Matching a wanted bulk modulus among crystals that contain carbon

Among 12 crystals that contain carbon, one is sought whose bulk modulus is 96.41 GPa, within 8.00 GPa. Each candidate is calculated in turn, using PET-OMAD-S in UPET. The table below lists the formation energy of each candidate. These values come from earlier calculations.

\begin{tabular}{lrr}
\hline
candidate & structure & formation energy (eV/atom) \\
\hline
HfTi3CN3 & Pm-3m & -1.7249 \\
ZrTa5C6 & P2/m & -0.7605 \\
Ga2CS & P3m1 & -0.0632 \\
TaNb4CN4 & Amm2 & -1.1569 \\
Zr2Nb3C2N3 & Cm & -1.2090 \\
Si7GeC2 & Cm & 0.1377 \\
TaNbCN & R-3m & -0.9733 \\
ZrTa4C5 & Immm & -0.7666 \\
GeSn4C3 & P-43m & 0.7618 \\
Ta3VMoC5 & R3m & -0.4854 \\
TiNbC2 & I4\_1/amd & -0.8228 \\
TaNbC2 & P-4m2 & -0.0138 \\
\hline
\end{tabular}

The choice is guided by earlier results. For crystals that contain carbon, those with a higher formation energy mostly show a lower bulk modulus. The first calculation is for Ta3VMoC5. Its bulk modulus is 306.29 GPa. The value is too high. So the search moves to a higher formation energy. The next candidate is GeSn4C3 (0.7618 eV/atom), which gives 99.22 GPa. This crystal is the one sought. The search took two runs.